The volume per atom of Ti2AlN (P6_3/mmc) as a function of biaxial strain in the (0001) plane

We look for the biaxial strain in the (0001) plane that brings the volume per atom of Ti2AlN (P6_3/mmc) to 12.802 Å³, to within 0.020 Å³, calculating with PBE in VASP. Calculations were possible only at -2.4, -1.6, -0.8 and 0 %.

Our first run is at −0.8 %, and it comes out at 13.102 Å³. The value so far is too high. Since stretching a crystal usually gives it more volume, the next setting should lie on the side that corrects this, so we try −2.4 %, which gives 12.804 Å³. That is close enough to the target of 12.802 Å³, and the search stops after two runs.